The target is a density of 6.040 g/cm³ for ZnGa4CdO8 (C2/m), within 0.007 g/cm³, and the setting to be found is the biaxial strain in the (001) plane. All runs use PBE in VASP. Calculations can be run only at the following settings: -1, -0.5, 0, +0.5 and +1 %.

A first run at 0 % gives 6.114 g/cm³. With the result too high, the choice of the next setting follows from the fact that stretching a crystal usually lowers its density. Running +0.5 % gives 6.077 g/cm³. The straight line through the last two points crosses the target at about +1.00 %. Running at +1 %, the closest available setting, gives 6.041 g/cm³. That is within the accepted range of the target, so the search finishes here.